Question: at which pressure does GaP (zinc blende) reach a volume per atom of 17.17 Å³, to within 0.20 Å³? The answer comes from PBE calculations run in the unnamed plane-wave code. Keep in mind that results exist only at -2, 0, 2.1 and 22.5 GPa.

The search begins at -2 GPa, with a result of 21.45 Å³.

The value so far is too high. Since pressure lowers the volume per atom, the next setting to try is 0 GPa, which gives 20.86 Å³.

Drawing a straight line through the last two results puts the target near 12.5 GPa. The nearest setting we can use is 22.5 GPa, with a result of 17.23 Å³.

This lands within the tolerance around the target of 17.17 Å³, so no further runs are needed.